The goal is an ionisation energy of 5.41 eV, within 0.04 eV. We test 14 films with (010) faces that contain phosphorus one by one, using PBE in GPAW 26.7.0. The crystal structures were relaxed with PBEsol beforehand.

Earlier calculations give the band gap of each candidate:

| candidate | crystal structure | film | band gap (eV) |
|---|---|---|---|
| Al5As4P(010) | Cm | 8.0 Å | 1.15 |
| Al6SbAsP4(010) | Cm | 17.9 Å | 0.59 |
| Al2GaInP4(010) | Cm | 5.9 Å | 0.54 |
| In3SbAsP(010) | Imm2 | 10.9 Å | 0.54 |
| MgSiP2(010) | Pna2_1 | 12.1 Å | 1.69 |
| AlInAsP(010) | Pm | 14.3 Å | 0.92 |
| Al2In3As2P3(010) | Cm | 6.1 Å | 0.52 |
| In3Sb2P(010) | Imm2 | 13.4 Å | 0.39 |
| Al3GaP4(010) | Cm | 9.6 Å | 1.76 |
| AlGa2AsP2(010) | Cm | 3.9 Å | 1.88 |
| Al2GaAsP2(010) | Imm2 | 11.7 Å | 1.02 |
| GaIn2AsP2(010) | Imm2 | 18.4 Å | 0.85 |
| AlGaIn2P4(010) | Cm | 8.0 Å | 1.78 |
| GaInAsP(010) | Cm | 4.1 Å | 1.73 |

For films with (010) faces that contain phosphorus, band gap and ionisation energy mostly rise together in earlier results. A larger band gap therefore suggests a higher ionisation energy.

We start with Al2In3As2P3(010). It gives 5.16 eV.

Since the value is too low, we try GaIn2AsP2(010). Its band gap of 0.85 eV is larger. The result is 4.97 eV.

Against expectation, GaIn2AsP2(010) moved the result away from the target. Band gap is only part of the picture. The search continues. Since the value is too low, we try MgSiP2(010). Its band gap of 1.69 eV is larger. The result is 5.62 eV.

Too high, so a crystal with a smaller band gap is tried: Al5As4P(010), at 1.15 eV, which gives 5.44 eV.

This crystal is the one sought, and the search stops.